Search over thickness of a film with (001) faces for a chosen net spin moment per atom of FeB (Pnma)

At which thickness of a film with (001) faces does the net spin moment per atom of FeB (Pnma) come to 0.98 μB, within 0.01 μB? This was answered with PBEsol calculations in SIESTA. Runs were possible only at 4, 5.9, 7.9 and 9.9 Å.

A first calculation at 9.9 Å returned 0.78 μB. Run 1, at the end of the range, fell short of the target. The search therefore continued on the one remaining side with 7.9 Å, which gave 0.82 μB. The last step went the right way but not far enough, so the next run was at 5.9 Å. It gave 0.87 μB. The value approached the target without reaching it, so 4 Å was tried next. It returned 0.98 μB. As this lay within the tolerance, the search stopped here, having used four runs.